The aim was to find the biaxial strain in the (0001) plane at which the volume per atom of ZnO (wurtzite) reached 12.01 Å³, within 0.02 Å³. This was determined by calculations with PBEsol in Quantum ESPRESSO. Only the settings -1, 0, +1 and +2 % were open to calculation.

At 0 %, the starting point, the result was 11.79 Å³.

The result up to this point was too low. Because stretching a crystal usually gives it more volume, the setting was changed to +1 %. This gave 11.90 Å³.

From the last two runs, a linear estimate placed the target at roughly +2.0 %. The nearest setting available was +2 %, which gave 12.00 Å³.

This met the tolerance, and the search stopped after three runs.